The ionisation energy should be 5.108 eV, within 0.040 eV. Candidates: 10 films that contain gallium, calculated in turn with PBEsol+D3(BJ) in GPAW 26.7.0. All geometries come from a prior relaxation with PBE.

Earlier calculations give the band gap of each candidate:

| candidate | crystal structure | film | band gap (eV) |
|---|---|---|---|
| Ga2InSb2As(11-20) | P3m1 | 8.8 Å | 0.740 |
| Li2AlGaO4(010) | C2/m | 7.2 Å | 2.549 |
| GaInSb2(11-20) | P3m1 | 9.1 Å | 0.926 |
| GaP(110) | zinc blende | 9.7 Å | 1.012 |
| AlGa2As3(010) | Imm2 | 12.2 Å | 0.914 |
| Ga3BiAs2(100) | I-4m2 | 8.5 Å | 0.284 |
| GaInN2(010) | Pmc2_1 | 17.7 Å | 0.418 |
| Al2Ga3As3P2(100) | Imm2 | 6.0 Å | 0.373 |
| Ga2O3(0001) | R-3c | 9.1 Å | 2.536 |
| Al5GaAs4P2(010) | Cm | 18.0 Å | 0.915 |

For films that contain gallium, earlier results link band gap and ionisation energy: where the band gap is larger, the ionisation energy is mostly higher as well. This sets the order of the search. The search starts at Ga2InSb2As(11-20), which gives an ionisation energy of 4.756 eV. Too low, so a crystal with a larger band gap is next: GaP(110) (band gap 1.012 eV). It gives 5.331 eV. From the last two results on a straight line, the target lies at about 0.907 eV in band gap. The run on AlGa2As3(010) (0.914 eV) gives 5.127 eV. This crystal meets the target within the tolerance. The search stops here.